We search 9 crystals of space group Immm that contain copper for a bulk modulus of 160.16 GPa, within 4.00 GPa, and calculate the bulk modulus for one candidate at a time with PET-OMat-S in UPET 0.3.1.

From earlier calculations, I already know the volume per atom of every candidate:

```
candidate,volume per atom (Å³)
In6Ni4CuAu,18.68
CuAg3Sn2,19.96
Ni2Cu3,11.29
NiCuAg2Sn2,18.32
InCuAu2Sn2,20.96
Cu3BrCl2,17.58
AlCoCu2,11.92
Zn2Cu3,12.70
NiCuAu2Sn2,18.23
```

The choice follows a trend from earlier results. In crystals of space group Immm that contain copper, the bulk modulus is mostly lower when the volume per atom is larger.

For the first candidate, NiCuAu2Sn2, we obtain 95.59 GPa. Since the last value is too low, the next candidate is AlCoCu2, with a smaller volume per atom of 11.92 Å³. We obtain 149.62 GPa. This is below the target, so we pick a crystal with a smaller volume per atom next: Ni2Cu3, with a volume per atom of 11.29 Å³. It gives 167.28 GPa. The search toward the target of 160.16 GPa ends without a match. Based on the results and the rule I follow, the volume per atom should lie between 11.29 Å³ and 11.92 Å³, but none of the candidates I have not yet tried falls there. The closest value belongs to Ni2Cu3: 167.28 GPa.